Target: a volume per atom of 39.423 Å³ for BiI (C2/m), within 0.020 Å³. Variable: strain along [100] under uniaxial stress. Method: PBE+D3(BJ) in VASP 6.6.1. Runs are available only at 0, +0.75, +1.5 and +2.25 %.

The first run, at +1.5 %, gives 39.622 Å³.

The last result was too high. Given that stretching a crystal usually gives it more volume, 0 % is chosen next. It yields 39.419 Å³.

This meets the target of 39.423 Å³ within tolerance, so no further runs are needed.

By interpolation, the value 39.423 Å³ is reached at about +0.030 %.